At which pressure does the minimum optical phonon frequency of CoGe (P2_13) come to 151.5 cm⁻¹, within 0.4 cm⁻¹? We answer this with PBEsol runs in Quantum ESPRESSO 7.5. The setup allows runs at 0, 2, 4, 6 and 8 GPa and at no other settings.

At 0 GPa the calculation returns 143.0 cm⁻¹. The first run uses a setting at the edge of the range and falls short. With settings left on one side only, the search moves to 2 GPa, which yields 145.5 cm⁻¹.

Drawing a straight line through the last two points puts the target near 6.8 GPa. At 6 GPa, the nearest option, we obtain 150.3 cm⁻¹. Still short of the target after a step in the right direction. A run further on, at 8 GPa, gives 152.3 cm⁻¹. Neither 6 GPa nor 8 GPa gives a result within the tolerance of the target value, although 151.5 cm⁻¹ lies between them and the two settings are neighbours. 8 GPa is closer, at 152.3 cm⁻¹. Drawing a straight line between the two results, the target falls at about 7.2 GPa.